The target is a volume per atom of 26.1 Å³, with a tolerance of 0.7 Å³, among 10 crystals of four elements. Each candidate is calculated separately with r2SCAN+D3(BJ)-ATM in the unnamed plane-wave code. Every candidate has a known mean atomic mass, shown in the following table.

| candidate | mean atomic mass (u) |
|---|---|
| ZrHfGe2O8 (Cm) | 45 |
| LaAl2BiO6 (P4/mmm) | 50 |
| KSi2BO6 (P2_12_12_1) | 20 |
| TaWMo2As4 (Pmm2) | 107 |
| AlGa3As2P2 (Cm) | 56 |
| Y2TaNbO8 (P1) | 48 |
| Hg2GeSnAs4 (I-4) | 112 |
| KBa4P3O (I4/mcm) | 77 |
| NbIrRu2O8 (Imm2) | 51 |
| Ga3InTeSe3 (P3m1) | 86 |

The choice follows a trend seen in earlier results for crystals of four elements: those with a higher mean atomic mass mostly have a larger volume per atom as well.

The search begins with Y2TaNbO8, which gives 11.8 Å³. Since the value falls short, a candidate with a higher mean atomic mass comes next. That is TaWMo2As4 (107 u), which gives 16.3 Å³. Too low. The next candidate is Hg2GeSnAs4, whose mean atomic mass is higher at 112 u, and it gives 26.6 Å³. This is close enough to 26.1 Å³, and the search ends here after three runs.